We want the in-plane stress of Co2SiO4 (spinel) to come to −4.161 GPa, within 1.000 GPa, and ask which biaxial strain in the (001) plane achieves this. The answer comes from SevenNet-l3i5 calculations in SevenNet 0.13.0. We can carry out runs at -3, -1.5, +1.5 and +3 % and at no other settings.

The search opens with a run at +1.5 %, which gives 0.772 GPa. So far the value is too high. Physics gives a clear hint here: more stretching needs more tensile stress. Following that hint, we move to −1.5 % and obtain −1.104 GPa. Since we are closer but not yet there, the next run goes further, to −3 %. It gives −5.966 GPa. The target of −4.161 GPa lies between the results for −3 % and −1.5 %, two neighbouring settings, but neither result is within the tolerance. The closer of the two is −3 %, with −5.966 GPa. A straight line between the two results reaches the target at about −2.4 %.